Goal of this workflow: a lattice parameter b of 4.2082 Å (within 0.0040 Å) for ThSe3 (P2_1/m), reached by adjusting the share of Se replaced by S. Each run is an rVV10 calculation in the unnamed plane-wave code. The set of settings that can be run is fixed to 0, 33.3, 50, 83.3 and 100 %.

Our first setting is 0 %, which gives 4.2793 Å.

With the first run at the end of the range already too high, every remaining candidate lies on one side. The workflow picks 50 % and obtains 4.2336 Å.

A linear estimate from the last two runs suggests 78 %. The nearest setting on offer is 83.3 %, and it gives 4.2074 Å.

The result falls within the tolerance, which completes the search.